For Co3NiSi4 (R3), the strain along [1-100] under uniaxial stress is to be found at which the mean nearest-neighbour distance equals 2.27 Å within 0.01 Å. To this end, a series of calculations is performed in VASP with PBEsol. Runs were possible at -4.5, -3, -1.5 and 0 % only, and the discussion below is confined to these settings.

A first run is made at 0 %, yielding 2.31 Å. At -1.5 %, the calculation gives 2.30 Å. This setting was selected because the preceding value was too high and because stretching a crystal usually moves its atoms apart. The value moved towards the target but did not reach it. A calculation further along, at -4.5 %, gives 2.27 Å. The result agrees with the target of 2.27 Å to within the tolerance, so no further runs are required.